Target: a band gap of 1.54 eV for Si7Ge3 (Cm), within 0.02 eV. Calculations with PBE0@PBE in GPAW 26.7.0 search over shear strain between [001] and [010]. The structures used here were relaxed with LDA in advance. Available settings for runs: 0, +1.5, +3 and +4.5 %, and none in between.

Run one: 0 %, with 1.64 eV.

The first run used the extreme setting and gave a value that is too high, so only settings on one side remain. The next is +1.5 %, which gives 1.54 eV.

This is within tolerance of the target, 1.54 eV, and the search ends after two runs.